Worked example: choosing from crystals that contain zinc by longitudinal speed of sound

Among 13 crystals that contain zinc, which one has a longitudinal speed of sound equal to 6.73 km/s, to within 0.20 km/s? We answer this by calculating the longitudinal speed of sound of candidates in turn, using MACE-MPA-0 in MACE. The mean atomic mass of each candidate is already known and is given in the table below.

| candidate | mean atomic mass (u) |
|---|---|
| MgZn2Se3 (P3m1) | 65.3 |
| Mg2ZnCdS4 (Pm) | 44.3 |
| ZnCd2Hg3Te6 (P1) | 138.1 |
| Zn2SiO4 (Pbam) | 31.8 |
| CaZnTeSe (P3m1) | 78.0 |
| ZnSn4Te5 (I4/mmm) | 117.8 |
| MgZn2HgO4 (P3m1) | 52.5 |
| HfZnO3 (R-3) | 58.4 |
| MgZn4O5 (R-3m) | 36.6 |
| Mg4ZnO5 (Immm) | 24.3 |
| Zn3TeO2 (Cmc2_1) | 59.3 |
| Zn2Hg2SeS3 (R3m) | 88.4 |
| Ti2MnZnO6 (R3) | 31.2 |

We are guided by earlier results for crystals that contain zinc: within this group, a higher mean atomic mass mostly goes with a lower longitudinal speed of sound.

Starting with CaZnTeSe, the calculation gives 3.38 km/s. Since the value is too low, we choose Mg4ZnO5, with a lower mean atomic mass of 24.3 u, and obtain 8.32 km/s. The straight line through the last pair of results reaches the target at a mean atomic mass of about 41.6 u. We therefore take Mg2ZnCdS4, whose mean atomic mass is 44.3 u, and find 5.12 km/s. Drawing a straight line through the two most recent results, we expect the target near a mean atomic mass of 34.2 u. The closest remaining candidate is MgZn4O5, at 36.6 u, which yields 6.66 km/s. So this is the crystal we were seeking, and no further candidates need be examined.